The task is to find, among 11 crystals that contain cadmium, one with a minimum direct gap of 1.557 eV within 0.050 eV. The minimum direct gap is calculated with optB88-vdW in SIESTA, candidate by candidate.

The mean atomic mass is available for all candidates:

```
candidate	structure	mean atomic mass (u)
Mg2Cd2TeS3	P3m1	62.15
CdTe	zinc blende	120.00
MgZn2CdO4	Pm	41.43
Sc4ZnCdO8	F-43m	34.69
CaCdBiF	P4/nmm	95.12
ZnCdH2F2	Cmmm	36.30
La2CdP2Te	P-6m2	96.63
MgCdO2	Pmmn	42.18
Cd6Se5S	Cm	91.78
Be2CdHgS4	P3m1	57.41
Cd5TeSe2S2	I-4m2	91.17
```

The choice is guided by earlier results for crystals that contain cadmium: there, a higher mean atomic mass mostly means a smaller minimum direct gap.

Starting with Cd5TeSe2S2, we obtain a minimum direct gap of 0.412 eV.

The result is below the target, so the next candidate has a lower mean atomic mass. MgCdO2, at 42.18 u, gives 1.553 eV.

With the target, 1.557 eV, met, this is the crystal sought. The search ends after two runs.